At which biaxial strain in the (0001) plane does the mean nearest-neighbour distance of Si9Ge5 (R3m) reach 2.3263 Å, within 0.0030 Å? Calculations with Tersoff in LAMMPS should answer this. The choice is limited to -4.5, -3, -1.5 and 0 %. Settings in between can't be run.

The search begins at 0 %, with a result of 2.3780 Å. So far the result is too high. We know that stretching a crystal usually moves its atoms apart. That points to -3 %, which gives 2.3428 Å. Drawing a straight line through the last two results gives roughly -4.4 %. The nearest setting we can use is -4.5 %, and it gives 2.3249 Å. Close enough to the target of 2.3263 Å. The search ends after three runs.